Among 8 crystals of space group Amm2 that contain germanium, we look for one whose Sommerfeld coefficient comes to 4.5 mJ/(K²·mol of atoms) within 0.1 mJ/(K²·mol of atoms), calculating the Sommerfeld coefficient with PBEsol+DMFT in w2dynamics for one candidate after another. Before these calculations were made, the structures had been relaxed with a different method, r2SCAN. The calculations assume a paramagnet at 600 K. Earlier calculations provide the maximum instantaneous d-shell moment for every candidate, as collected below.

| candidate | max. instantaneous moment of a d shell (μB) |
|---|---|
| WMoSi2Ge2 | 1.7 |
| VWSi2Ge2 | 1.8 |
| TaMoSi2Ge2 | 1.7 |
| V2Co4Si3Ge | 2.3 |
| Mo2SiGe3 | 1.7 |
| WMoSiGe3 | 1.7 |
| Ti2Pd3MoGe3 | 1.8 |
| Ti2Pd3WGe3 | 1.7 |

Earlier results for crystals of space group Amm2 that contain germanium show that those with a larger maximum instantaneous d-shell moment mostly have a larger Sommerfeld coefficient as well, and this guides the choice among the candidates.

Taking Ti2Pd3WGe3 as the first candidate, we obtain a Sommerfeld coefficient of 2.0 mJ/(K²·mol of atoms). Since the result falls short of the target, we turn to a larger maximum instantaneous d-shell moment and take VWSi2Ge2, with 1.8 μB, which gives 0.9 mJ/(K²·mol of atoms). The result for VWSi2Ge2 has moved away from the target, against the rule of thumb, so the maximum instantaneous d-shell moment cannot be all that counts. The search nevertheless goes on. Being too low, this points towards a larger maximum instantaneous d-shell moment. The candidate V2Co4Si3Ge, with a maximum instantaneous d-shell moment of 2.3 μB, gives 4.5 mJ/(K²·mol of atoms). This is the crystal that was sought, and the search ends here.